We look for the share of Sr replaced by Ba at which SrMnO3 (P6_3/mmc) has a density of 5.9 g/cm³, within 0.1 g/cm³, using SevenNet-l3i5 calculations in SevenNet. Calculations are available only at the following settings: 0, 25, 50, 75 and 100 %.

Starting at 75 %, the run gives 5.7 g/cm³.

The value is below the target, but the direction is not yet known, so we try 100 %. This gives 5.9 g/cm³.

The search is complete, since the result now meets the target of 5.9 g/cm³ within the tolerance. It used two runs.